## Tuning the mean nearest-neighbour distance of MnIr (P4/mmm) by strain along [001] under uniaxial stress

The question addressed is which strain along [001] under uniaxial stress brings the mean nearest-neighbour distance of MnIr (P4/mmm) to 2.7258 Å, within 0.0009 Å. Answers are obtained from HSE06 calculations carried out in the unnamed plane-wave code. Within this study, a crystal can be evaluated at 0, +0.75, +1.5 and +2.25 % only.

At 0 %, the initial calculation yields 2.7085 Å.

So far the value is too low. It is known that stretching a crystal usually moves its atoms apart. The search therefore moves to +1.5 %, and the result is 2.7199 Å.

A linear estimate from the last two runs places the target near +2.28 %. The closest setting available is +2.25 %, which yields 2.7261 Å.

With this result inside the tolerance, the search is complete after three runs.